Which of 9 crystals that contain aluminium has an electronic permittivity of 8.808, within 0.100? The electronic permittivity is calculated with LDA in Quantum ESPRESSO 7.5, one candidate at a time.

For each candidate, the minimum direct gap from earlier calculations is given in the table below.

```
candidate	minimum direct gap (eV)
Al2AsP (P-4m2)	1.3
Al3InN4 (Pm-3m)	3.3
Al2CdTe4 (I-4)	1.7
AlAs (wurtzite)	1.7
GaAlN2 (P-4m2)	3.0
GaAlP2 (P3m1)	1.6
Sc2Al3GaN6 (P3m1)	1.8
Al4AsP3 (P3m1)	1.9
Al3GaIn2N6 (P3m1)	2.2
```

The choice is guided by earlier results for crystals that contain aluminium, in which the electronic permittivity is mostly lower where the minimum direct gap is larger. The search is begun with Al2AsP, for which 8.936 is obtained. The value exceeds the target. Next, GaAlP2 is chosen for its larger minimum direct gap (1.6 eV), and 9.506 is obtained. For GaAlP2, the rule of thumb fails, as the result departs from the target. Other factors besides the minimum direct gap must play a part, and the search proceeds. As the value lies above the target, Al4AsP3 is selected, having a larger minimum direct gap of 1.9 eV. It gives 8.731. This is the crystal that was sought, and the search ends after three runs.